## Adjustment of pressure to set the minimum direct gap of TaNbO5 (Pm)

This section finds, by LDA calculations in VASP, the pressure at which the minimum direct gap of TaNbO5 (Pm) comes within 0.03 eV of 2.80 eV. Calculations are available only at 0, 4, 8 and 12 GPa.

Starting at 0 GPa, the value obtained is 2.50 eV. Run 1 was placed at a boundary setting and returned a value below the target. All remaining candidates lie on one side of it. The next run, at 8 GPa, returned 3.09 eV.

A straight line through the last two results puts the target near 4.1 GPa. At 4 GPa, the nearest setting available, the value is 2.80 eV. This satisfies the tolerance for the target value 2.80 eV, and the search ends after three runs.